We want to find which of 14 crystals of three elements has a volume per atom of 25.0 Å³, within 0.6 Å³. We calculate the volume per atom for one candidate at a time with MACE-MPA-0 in MACE 0.3.16. Each candidate comes with a known mean atomic mass, listed in the table below.

| candidate | structure | mean atomic mass (u) |
|---|---|---|
| Al4CuIr | I422 | 60.6 |
| HfTi3Si4 | P2_1/m | 54.3 |
| Li2CO3 | C2/c | 12.3 |
| CoNi4Si10 | I4/m | 38.3 |
| Ga2AuPd | Heusler | 110.7 |
| Ti2CuS4 | spinel | 41.1 |
| Sr3Hf2O7 | I4/mmm | 61.0 |
| Al3BSb4 | P-43m | 72.3 |
| ScSbO4 | P-4m2 | 38.5 |
| LiSbO3 | R-3 | 35.3 |
| In2AuSn | P-6m2 | 136.3 |
| Sc3Mn3Sn2 | P-6m2 | 67.1 |
| ZnCuO2 | P4/nmm | 40.2 |
| AlCoAg2 | Heusler | 75.4 |

Among crystals of three elements, a higher mean atomic mass mostly goes with a larger volume per atom, according to earlier results. This guides which candidate I pick next. For the first candidate, Ti2CuS4, we obtain 18.1 Å³. The value falls short of the target. We therefore try AlCoAg2, which has a higher mean atomic mass of 75.4 u, and obtain 15.2 Å³. The rule of thumb fails for AlCoAg2, whose result lies further from the target. Clearly the mean atomic mass does not tell the whole story, and the search goes on. Because the result is too low, we move to a higher mean atomic mass and choose In2AuSn (136.3 u). Its result is 25.1 Å³. That is close enough to 25.0 Å³, and the search ends with this crystal.